We search for the strain along [010] under uniaxial stress that brings the density of PtGe (Pnma) to 13.576 g/cm³, with a tolerance of 0.005 g/cm³. Each run uses PBEsol in SIESTA 5.4.2. The choice of settings is limited to -2, -1, 0, +1 and +2 %.

A first run at +1 % returns 13.529 g/cm³. It is known that stretching a crystal usually lowers its density. The value so far is too low, so the next run uses 0 %, with a result of 13.560 g/cm³. The direction was right, the step too short. Going further to -1 % gives 13.575 g/cm³. This falls within the tolerance. The search is complete after three runs.